For NbC (rock salt), the maximum zone-centre phonon frequency without LO shift should come to 552.42 cm⁻¹, within 2.00 cm⁻¹. Calculations with PET-OMAD-S in UPET determine the pressure needed. Calculations are available only at the following settings: 0, 2.5, 5 and 7.5 GPa.

At 0 GPa, the result is 516.89 cm⁻¹. Starting at an extreme setting gave a value below the target. The remaining candidates therefore all lie on one side, and 2.5 GPa is tried next. The result is 527.42 cm⁻¹. The linear estimate from the last two runs is about 8.4 GPa. We take 7.5 GPa, the nearest setting available, and obtain 551.56 cm⁻¹. This lies within the tolerance of the target, so the search ends after three runs.